### Searching crystals that contain scandium for a target density of states near the Fermi level

Search among 11 crystals that contain scandium for a density of states near the Fermi level of 0.846 states/eV per atom within 0.030 states/eV per atom, calculating one candidate at a time with PBE in CP2K. Structures were relaxed beforehand with PBEsol. The candidates, with mean atomic mass as already known:

```
candidate    structure  mean atomic mass (u)
ScTe       zinc blende                 86.28
ScTaGeO          P-6m2                 78.63
Sc2CO            P-6m2                 29.48
Sc2ZnAl         P4/mmm                 45.57
ScRuP            P-62m                 59.00
ScGa2Mo           Pmm2                 70.09
ScH2          fluorite                 15.66
Sc2TeSeO           R3m                 62.50
ScTiIr4          F-43m                143.62
La2ScTiO6        Fm-3m                 46.66
ScN          rock salt                 29.48
```

Among crystals that contain scandium, a higher mean atomic mass has mostly gone with a higher density of states near the Fermi level in earlier results. The choice follows this.

1. The first candidate, ScH2, gives 0.231 states/eV per atom.
2. That is too low, so the next candidate has a higher mean atomic mass: ScTe, with 86.28 u. It gives 0.867 states/eV per atom.

This crystal lies within tolerance of the target, and the search is complete.